Search among films with (111) faces for a given surface energy

The 11 films with (111) faces considered here are calculated one at a time with PET-OMat-S in UPET, until one gives a surface energy of 1.839 J/m² within 0.100 J/m². Earlier calculations give the mean nearest-neighbour distance of every candidate, as set out in the following table.

| candidate | crystal structure | film | mean nearest-neighbour distance (Å) |
|---|---|---|---|
| In2Au(111) | antifluorite | 11.3 Å | 2.8742 |
| AuPd3(111) | Cu3Au type | 4.5 Å | 2.7926 |
| AlCu3(111) | Cu3Au type | 8.5 Å | 2.5778 |
| Cs2ZrI6(111) | Fm-3m | 13.3 Å | 3.1573 |
| GaFe3(111) | Cu3Au type | 4.2 Å | 2.4716 |
| FeCo3(111) | Cu3Au type | 8.0 Å | 2.4643 |
| Rb2TiCl6(111) | Fm-3m | 11.8 Å | 2.6155 |
| CuAu3(111) | Cu3Au type | 4.6 Å | 2.7407 |
| Cr(111) | bcc | 9.9 Å | 2.3405 |
| Na2Te(111) | antifluorite | 8.4 Å | 3.1267 |
| Fe(111) | fcc | 7.9 Å | 2.4446 |

Among films with (111) faces, a larger mean nearest-neighbour distance has mostly gone with a lower surface energy in earlier results, and the choice is guided by this. The first candidate is AlCu3(111), with a surface energy of 1.324 J/m². With the result below the target, Fe(111) follows, having a mean nearest-neighbour distance of 2.4446 Å, which is smaller. Its result is 2.496 J/m². A straight line through the last two results puts the target at a mean nearest-neighbour distance of about 2.5193 Å. Of the candidates left, GaFe3(111) comes nearest (2.4716 Å), and it gives 1.780 J/m². This crystal meets the target within the tolerance and is the one sought, found after three runs.